At which pressure does AlGaIn2O6 (R3) have a change in volume per atom of −1.491 %? A deviation of up to 0.200 % is accepted. The search uses SevenNet-0+D3(BJ) calculations run in SevenNet 0.13.0. No runs can be made at settings other than 2, 4, 6 and 8 GPa.

The first setting is 8 GPa. It yields −3.988 %. Run 1 used the outermost setting. The value was below the target. Settings past this end do not exist. The search therefore continues inward with 6 GPa. This run gives −3.069 %. The last two results define a straight line. It meets the target near 2.6 GPa. The next run is at 2 GPa, the nearest available setting, and gives −1.081 %. One result is above the target and one below, at 2 GPa and 6 GPa. The next setting, 4 GPa, lies between them. It gives −2.102 %. Between 2 GPa and 4 GPa there is no further setting. Their results enclose the target of −1.491 %. Each result is outside the tolerance. The nearest is 2 GPa. It gives −1.081 %. The target would be reached at about 2.8 GPa on a straight line.